Calculations with PBEsol in VASP serve to find the strain along [100] under uniaxial stress at which the minimum direct gap of La2MgTiO6 (P2_1/c) equals 3.236 eV within 0.007 eV. No settings other than -1.6, -0.8, 0, +0.8 and +1.6 % were accessible to the calculations.

The initial run at -1.6 % yields 3.307 eV.

The first run, at the extreme end of the available settings, gives a value above the target, so only the settings on one side remain. The next is 0 %, which gives 3.237 eV. This is close enough to the target, and two runs suffice.